This page records a search among 15 crystals that contain oxygen for a density of 2.35 g/cm³, within 0.10 g/cm³. Each candidate is calculated in turn with PBEsol in GPAW.

Known values of mean atomic mass for all candidates are given in the following table.

| candidate | mean atomic mass (u) |
|---|---|
| K2O (antifluorite) | 31.4 |
| LaScO3 (P-3m1) | 46.4 |
| Zr2HfSnO8 (Amm2) | 50.6 |
| TaNbO5 (Cmcm) | 50.6 |
| BaMg2O3 (Immm) | 39.0 |
| SO2 (P4_12_12) | 21.4 |
| In2Ge2O7 (C2/m) | 44.3 |
| AlInCu2O4 (P-3m1) | 41.6 |
| SrCrO2 (P4/mmm) | 42.9 |
| Si3SnO8 (R3m) | 27.6 |
| Zr2TiNbO8 (Pmmm) | 37.6 |
| Ba3GeO (Pm-3m) | 100.1 |
| Sr3PbO (Pm-3m) | 97.2 |
| MgO (Pm-3n) | 20.2 |
| Sc2O3 (R3m) | 27.6 |

Among crystals that contain oxygen, a higher mean atomic mass has mostly been found together with a higher density in earlier results. The choice of the next candidate was guided by this.

A first calculation for Ba3GeO yields 5.47 g/cm³. Too high a value is found, so the search moves to a lower mean atomic mass. For Zr2HfSnO8, with 50.6 u, 7.56 g/cm³ is obtained. The rule of thumb is not followed by Zr2HfSnO8, whose result lies further from the target. Other factors than the mean atomic mass must play a part, and the search is continued. Since the value is too high, a lower mean atomic mass is looked for. MgO (20.2 u) is chosen and gives 2.29 g/cm³. This crystal matches the target of 2.35 g/cm³ within the tolerance and is taken as the result of the search.